Which of 10 crystals that contain niobium has an effective hole mass of 1.524 mₑ, within 0.040 mₑ? The search answers this by calculating one candidate at a time with vdW-DF in SIESTA 5.4.2. Atomic positions and cells were relaxed beforehand with PBEsol. Earlier calculations give the band gap for every candidate. They are listed below.

```
candidate,structure,band gap (eV)
BaSr4Ta2Nb2O15,P3m1,3.215
Ba3Sr2Ta2Nb2O15,P3m1,3.198
LaNbPb2O6,Amm2,2.636
ScNbPb2O6,Amm2,2.742
Ba2Sr3Ta2Nb2O15,P3m1,3.200
Li2TaNbO6,R3,3.474
Ba5Ta2Nb2O15,P-3m1,3.241
YNbPb2O6,Amm2,2.975
Sr5Ta2Nb2O15,P-3m1,3.195
NbPb2BiO6,Amm2,1.756
```

Within crystals that contain niobium, the effective hole mass is mostly larger where the band gap is larger. This rule from earlier results directs the search.

A first calculation for ScNbPb2O6 yields an effective hole mass of 0.613 mₑ. The target is higher than this. A larger band gap is needed. Li2TaNbO6, with 3.474 eV, yields 2.071 mₑ. The last two results define a straight line. It reaches the target at a band gap of about 3.199 eV. Ba3Sr2Ta2Nb2O15 is nearest among those left, at 3.198 eV, and it gives 1.528 mₑ. The tolerance is met. The search ends after three runs.